**The strain along [0001] under uniaxial stress at which MgCN2 (R-3m) reaches a given volume per atom**

The runs below search for the strain along [0001] under uniaxial stress that gives MgCN2 (R-3m) a volume per atom of 10.804 Å³, allowing 0.005 Å³ either way. They were done with rev-vdW-DF2 in VASP 6.6.1. Within this data set, results can only be looked up at -3, -2, -1 and 0 %.

At -1 %, the first calculation gives 10.839 Å³. Because stretching a crystal usually gives it more volume, a value that is too high tells us which side to search next. The next setting is -2 %, with a result of 10.804 Å³. That lies close enough to the target of 10.804 Å³, so no further runs are needed.